Which of 10 crystals of space group P4mm that contain sulfur reaches a density of states near the Fermi level of 0.22 states/eV per atom, within 0.02 states/eV per atom? We compute candidates one by one using PBEsol in GPAW 26.7.0.

Known beforehand for all candidates, the mean atomic mass is:

```
candidate  mean atomic mass (u)
InAuSeS                   105.7
Li2Cr2CS                   27.0
Na2Ni2CS                   34.6
Li2Fe2CS                   28.3
BaPd2CS                    78.8
WMoS6                      59.0
Mg2ZnGeS4                  39.4
Li2Ni2CS                   29.2
Mg2ZnCuS4                  38.2
Na2Mn2CS                   33.3
```

Within crystals of space group P4mm that contain sulfur, earlier results show that a higher mean atomic mass mostly means a lower density of states near the Fermi level. The search relies on this rule for these crystals only.

1. The calculation for Li2Ni2CS, our first pick, gives 0.41 states/eV per atom.
2. Too high. We pick WMoS6 with a higher mean atomic mass of 59.0 u and obtain 0.27 states/eV per atom.
3. We fit a straight line to the last two results and find a mean atomic mass of about 69.6 u. Among the rest, BaPd2CS (78.8 u) is nearest. It gives 0.33 states/eV per atom.
4. This does not fit the rule of thumb: BaPd2CS lands further from the target. Other things besides the mean atomic mass matter, so we keep searching. Since the value is too high, we try InAuSeS, which has a higher mean atomic mass (105.7 u). Result: 0.23 states/eV per atom.

This crystal is the one the search looks for, so it stops here.